# A search of crystals that contain scandium for a target band gap

In this example we ask which of 12 crystals that contain scandium has a band gap of 0.53 eV, within 0.10 eV. The band gap is calculated for one candidate at a time, using LDA in CP2K 2026.2. We start from earlier calculations, which provide the formation energy of each candidate. The following table summarizes them.

| candidate | formation energy (eV/atom) |
|---|---|
| ScFeSb2O6 (R3m) | −1.947 |
| ScAlGa2In2N6 (P1) | −0.945 |
| Sc2ZnCd (Heusler) | −0.363 |
| ScInP2 (P4/mmm) | −0.717 |
| ScInN2 (P-4m2) | −1.095 |
| YScN2 (R-3m) | −2.234 |
| ScBi2SbTe6 (R3m) | −0.438 |
| Y2ScInN4 (Pmmm) | −1.631 |
| Sc2TeSe (P3m1) | −1.327 |
| Sc2GaN3 (P-3m1) | −1.703 |
| ScInSi2O7 (C2) | −3.004 |
| ScAlSb2O6 (R3m) | −2.424 |

It helps to know a trend seen in earlier results for crystals that contain scandium: a higher formation energy usually comes with a smaller band gap. We rely on this trend when picking candidates. Our starting candidate is ScInN2, whose band gap is found to be 1.32 eV. This is too high, so we next choose a crystal with a higher formation energy: ScBi2SbTe6, whose formation energy is −0.438 eV/atom. It gives 0.44 eV. This meets the target: ScBi2SbTe6 gives 0.44 eV. The search required two runs.